The aim is to find the pressure at which the static permittivity of YAgO2 (P6_3/mmc) reaches 9.86, within 0.03. This is determined by calculations with PBEsol in the unnamed code. The setting can take only the values 0, 4, 8, 12 and 16 GPa, and no others are available for calculation.

The initial run is made at 4 GPa and gives 10.28.

The value lies above the target. To establish the direction, a second run is made at 12 GPa, with the result 9.85.

This satisfies the tolerance. In total the search comprised two runs.

Interpolation between the runs places exactly 9.86 at about 11.81 GPa.